Goal: the pressure at which the lattice parameter a of Sc3GaN4 (Pmm2) reaches 3.5638 Å, within 0.0030 Å. Calculations use PBE in VASP 6.6.1. Calculations can be done for 0, 2, 4 and 8 GPa and for no other settings.

The search starts at 0 GPa, which gives 3.6273 Å. Pressure usually shortens the lattice parameters. The value so far is too high. So 4 GPa is tried next. It gives 3.5936 Å. By a straight line through the last two results, the target lies near 7.5 GPa. 8 GPa is the closest setting available. It yields 3.5621 Å. This is within the tolerance. The search ends here.